**Screening crystals that contain strontium for a target shear modulus**

This entry searches 14 crystals that contain strontium for a shear modulus of 30.5 GPa within 3.0 GPa, calculating one candidate at a time by MACE-MPA-0 in MACE.

The formation energy of each candidate is known from earlier calculations and is listed below.

```json
[
  {"candidate": "SrSn3", "structure": "Cu3Au type", "formation energy (eV/atom)": -0.3901},
  {"candidate": "Sr2TiPbO6", "structure": "Fm-3m", "formation energy (eV/atom)": -2.5198},
  {"candidate": "BaSr2Ta3O9", "structure": "Cmmm", "formation energy (eV/atom)": -3.0080},
  {"candidate": "SrGeS3", "structure": "cubic perovskite", "formation energy (eV/atom)": -0.7695},
  {"candidate": "BaSrTiSnO6", "structure": "Pmmm", "formation energy (eV/atom)": -2.7845},
  {"candidate": "SrGe2PbO6", "structure": "R-3m", "formation energy (eV/atom)": -1.8964},
  {"candidate": "BaSrGa2As2", "structure": "Pm", "formation energy (eV/atom)": -0.7223},
  {"candidate": "Sr2TiNbO6", "structure": "Fm-3m", "formation energy (eV/atom)": -3.1161},
  {"candidate": "SrHfSe3", "structure": "cubic perovskite", "formation energy (eV/atom)": -1.4509},
  {"candidate": "Sr3Sb4", "structure": "Fdd2", "formation energy (eV/atom)": -0.8099},
  {"candidate": "NaSrTa2O6", "structure": "Cmmm", "formation energy (eV/atom)": -2.9406},
  {"candidate": "Sr6GeSnO2", "structure": "Imm2", "formation energy (eV/atom)": -1.5155},
  {"candidate": "Ba2SrZr3O9", "structure": "Pmm2", "formation energy (eV/atom)": -3.3720},
  {"candidate": "Sr2ZrNbO6", "structure": "P4/mmm", "formation energy (eV/atom)": -3.1142}
]
```

I choose candidates with the help of earlier results for crystals that contain strontium: in these, the formation energy and the shear modulus mostly move in opposite directions, so a higher formation energy points to a lower shear modulus.

I start with Sr2TiNbO6 and obtain 89.3 GPa. To bring the value down I take Sr3Sb4, whose formation energy of -0.8099 eV/atom is higher. It yields 13.8 GPa. On a straight line through the last two results the target lies at a formation energy of about -1.3200 eV/atom, so I go to SrHfSe3, which comes nearest among the rest at -1.4509 eV/atom. It yields 26.6 GPa. A linear estimate from the last two results places the target near a formation energy of -1.6462 eV/atom. The closest remaining candidate is Sr6GeSnO2 (-1.5155 eV/atom). It gives 31.9 GPa. The search is complete after four runs, since this is the crystal sought.